### Screening crystals that contain manganese for a given mean nearest-neighbour distance

This entry searches 11 crystals that contain manganese for one with a mean nearest-neighbour distance of 1.86 Å, within 0.03 Å. Candidates are calculated one by one with PBEsol in GPAW 26.7.0. For every candidate, the mean atomic mass is already known. It is listed below.

```
candidate          mean atomic mass (u)
Nb2MnGe (Ama2)                       78
K2MnF6 (Fm-3m)                       27
SrMnAuAs2 (I-4m2)                    98
MnCu2PbS4 (I-42m)                    65
MnNiPdGe (F-43m)                     73
ScMn4Al8 (I4/mmm)                    37
Mn2FeC6N6 (P-31m)                    21
NbMn (Cmmm)                          74
MnFe2 (Cmme)                         56
MnNiPtGe (F-43m)                     95
MnCo5NiPt (Immm)                     75
```

Among crystals that contain manganese, those with a higher mean atomic mass mostly have a larger mean nearest-neighbour distance. The search uses this.

1. Run 1 is NbMn. Its mean nearest-neighbour distance comes out as 2.56 Å.
2. Above the target. A lower mean atomic mass is needed, so K2MnF6 comes next, with 27 u. Its result is 2.06 Å.
3. The result is above the target. Mn2FeC6N6 has a lower mean atomic mass (21 u) and is tried next. It gives 1.37 Å.

The search ended without a match after three runs. The results so far and the search rule place the wanted mean atomic mass between 21 u and 27 u. None of the untried candidates falls in that range. The closest result was that of K2MnF6, with 2.06 Å.